Selection by maximum zone-centre phonon frequency without LO shift within crystals that contain niobium

The task is to identify, among 15 crystals that contain niobium, one with a maximum zone-centre phonon frequency without LO shift of 246.83 cm⁻¹ within 20.00 cm⁻¹. Calculations with MACE-MPA-0 in MACE 0.3.16 are carried out for one candidate at a time. The candidates and their volumes per atom, as known from earlier calculations, are summarised below.

| candidate | structure | volume per atom (Å³) |
|---|---|---|
| Nb2W5 | C2/m | 16.6 |
| ScNbSn2O6 | P4/mmm | 13.9 |
| TaNbAl2O8 | P2 | 10.4 |
| Ta3NbO8 | P4/mmm | 10.6 |
| Nb4V2C3 | C2/m | 13.2 |
| NbAlSiGeO8 | I-4m2 | 10.5 |
| NbAlOs2 | Heusler | 15.0 |
| ZrTaNbO6 | P3m1 | 10.8 |
| TaNb3N4 | Pmm2 | 10.9 |
| Nb4AlCdC2 | P-6m2 | 15.5 |
| NbNi4P2 | P4_2/mnm | 11.9 |
| TiNbGe2 | Cmmm | 16.6 |
| NbCrSiC | R3m | 12.5 |
| NbVGa6 | C2/m | 15.3 |
| Hf5NbN6 | P-3m1 | 11.6 |

Within crystals that contain niobium, earlier results suggest that the maximum zone-centre phonon frequency without LO shift is mostly lower where the volume per atom is larger. The candidates are chosen with this in mind. The first candidate is Nb4AlCdC2, whose maximum zone-centre phonon frequency without LO shift comes out as 524.83 cm⁻¹. Because the result is too high, a candidate with a larger volume per atom followed, namely Nb2W5 with 16.6 Å³. The calculated value is 260.52 cm⁻¹. This crystal meets the requirement, and the search is accordingly closed.